Among 9 films that contain aluminium, I looked for one with an ionisation energy of 5.99 eV, give or take 0.05 eV. Each candidate was calculated separately with PBE in CP2K 2026.2.

Earlier calculations give the following band gap for the candidates:

| candidate | crystal structure | film | band gap (eV) |
|---|---|---|---|
| AlBiO3(100) | C2/m | 11.8 Å | 2.4 |
| AlGaIn2N4(11-20) | P3m1 | 8.4 Å | 0.8 |
| AlInCdO4(11-20) | R3m | 8.4 Å | 1.1 |
| AlAgTe2(11-20) | R-3m | 8.2 Å | 2.3 |
| AlAs(110) | zinc blende | 12.2 Å | 1.1 |
| YSc2Al2N5(100) | C2/m | 13.8 Å | 0.5 |
| AlGaCu2O4(010) | C2/m | 4.4 Å | 0.7 |
| YAlO3(11-20) | R-3c | 8.0 Å | 3.9 |
| Sc2AlN3(001) | Immm | 18.3 Å | 0.7 |

Looking at earlier results for films that contain aluminium, those with a larger band gap tend to have a higher ionisation energy. I used that to pick candidates.

The first calculation is for AlAs(110). It gives 5.38 eV. Too low means going to a larger band gap. For AlAgTe2(11-20) (band gap 2.3 eV) the result is 5.23 eV. AlAgTe2(11-20) went in the opposite direction to what the band gap suggested, so the band gap is only a rough guide. Since the result is below the target, I picked a crystal with a larger band gap, YAlO3(11-20) with 3.9 eV, and got 6.52 eV. That's above the target. Next is AlBiO3(100), whose band gap is smaller at 2.4 eV, and it gives 6.02 eV. This crystal fits 5.99 eV, which means the search is over after four runs.